We want to find the biaxial strain in the (100) plane at which YSc2N3 (P4/mmm) has a volume per atom of 12.01 Å³, within 0.03 Å³. To find it, we use calculations with PBEsol, carried out in GPAW. Calculations are available only at the following settings: -1.5, -0.75, 0, +0.75 and +1.5 %.

At 0 %, the first calculation gives 12.26 Å³. The value so far is too high. Since stretching a crystal usually gives it more volume, the next setting should lie on the side this indicates, so we try −1.5 %. It gives 11.99 Å³. The search therefore ends after two runs, since the result is within the tolerance.